### Which of the crystals of 5 elements meets the density requirement

Out of 13 crystals of 5 elements, one with a density of 6.8 g/cm³ is wanted, within 0.1 g/cm³. The density of each candidate is calculated separately, with LDA in CP2K 2026.2. Below is a table of the candidates and their known mean atomic mass.

```
candidate             mean atomic mass (u)
AlInCu2Sn2O8 (C2/m)                     45
AlGa3TeSeS2 (P1)                        63
MgAlGa3CdSe8 (R3m)                      72
ScAlGa2In2N6 (P1)                       44
AlGa2InBi3As (Cm)                      123
Ge2Sn2TeSe3S4 (P3m1)                    73
Bi2Sb2Te2SeS3 (Pm)                     109
Sc2SbAsTe2Se4 (Pm)                      86
Sc2AlGa4InAs8 (Pm)                      69
GaAg2BSeS3 (P1)                         59
AlGaCuAgTe4 (I-4)                       97
Si2GeSn2CN8 (Pm)                        35
CaMgGaAgSe4 (I-4)                       70
```

For crystals of 5 elements, earlier results indicate that the density is mostly higher where the mean atomic mass is higher. The choice of candidates follows this trend. The first candidate is Ge2Sn2TeSe3S4, and its density comes out at 5.5 g/cm³. Since the value is too low, the next choice is Bi2Sb2Te2SeS3, with a higher mean atomic mass of 109 u. The result is 6.8 g/cm³. That value is close enough to 6.8 g/cm³, so this crystal is the one sought, found after two runs.